The task is to find the share of Sn replaced by Ge that brings the lattice parameter a of Sn2O3 (R-3) to 5.3711 Å, within 0.0100 Å. Each run is a calculation with rev-vdW-DF2 in Quantum ESPRESSO 7.5. The calculations are limited to the settings 0, 25, 50, 75 and 100 %.

At 50 %, the calculation gives 5.3015 Å. We are below the target. To find the direction, we make a second run at 75 %. It yields 5.1155 Å. Going that way made things worse. So we go the other way, to 25 %, and obtain 5.3477 Å. The value moved toward the target without reaching it. So we go further, to 0 %. The result is 5.3956 Å. The settings 0 % and 25 % are neighbours. The target 5.3711 Å lies between their results. Neither result is within the tolerance, however. The closer of the two is 25 %, with 5.3477 Å. A straight line between the two results reaches the target at about 13 %.